The elastic constant C33 of 13 crystals of space group P3m1 is calculated one candidate at a time, with EAM in LAMMPS 22 Jul 2025, until one reaches 249.89 GPa within 6.00 GPa.

Earlier calculations give the volume per atom for each candidate, as follows.

| candidate | volume per atom (Å³) |
|---|---|
| CoCu2Ag | 13.275 |
| CoPdPt | 13.634 |
| CoNi3Cu8Ag4 | 13.319 |
| CoNi2Pd | 12.167 |
| Co3PdPt2 | 13.183 |
| Fe2NiAg | 13.238 |
| Co5Ni4Pt | 11.396 |
| AlCu7Ag8 | 15.139 |
| Al6NiCuPt2 | 15.841 |
| NiCuPt | 12.244 |
| AlCo3Cu4 | 11.960 |
| NiAg | 14.485 |
| TiCuAg2 | 16.343 |

The choice is guided by earlier results for crystals of space group P3m1: a larger volume per atom usually comes with a lower elastic constant C33. First candidate: TiCuAg2. Its elastic constant C33 comes out as 182.66 GPa. The value lies below the target, so NiAg is chosen for its smaller volume per atom, 14.485 Å³. It yields 200.57 GPa. The result lies below the target, so CoCu2Ag is tried next, as its volume per atom is smaller (13.275 Å³). It gives 232.61 GPa. Drawing a straight line through the two most recent results points to a volume per atom of roughly 12.622 Å³. Among the candidates left, NiCuPt lies closest, at 12.244 Å³, and its calculation returned 251.13 GPa. This meets the target within the tolerance, so the search ends here with this crystal.